Sought is the biaxial strain in the (0001) plane at which Nb6CN2 (P-3m1) has a volume per atom of 13.65 Å³, within 0.02 Å³. Calculations with r2SCAN in VASP 6.6.1 are used. Results can be obtained at -3, -2, -1 and 0 % and at no intermediate or additional settings.

Starting at 0 %, the result is 13.81 Å³.

It is known that stretching a crystal usually gives it more volume. With the current value too high, −1 % was therefore chosen next, and 13.65 Å³ was obtained.

Since the target is reached within the tolerance, the search is complete.